# GaInAsN (P3m1): finding the biaxial strain in the (0001) plane that gives the wanted mean nearest-neighbour distance

The mean nearest-neighbour distance of GaInAsN (P3m1) should come to 2.2084 Å (tolerance 0.0007 Å). The biaxial strain in the (0001) plane is varied, and each setting is calculated with PBEsol in VASP. We can set up runs at -1, 0, +1 and +2 % and at no other setting.

Beginning with 0 %, the value comes out at 2.1988 Å. So far the value is too low. Known from physics: stretching a crystal usually moves its atoms apart. Next run uses +1 % and gives 2.2035 Å. A straight line through the last two runs reaches the target at about +2.0 %. The nearest available setting is +2 %, which gives 2.2084 Å. That is within the tolerance of the target, so the search stops here.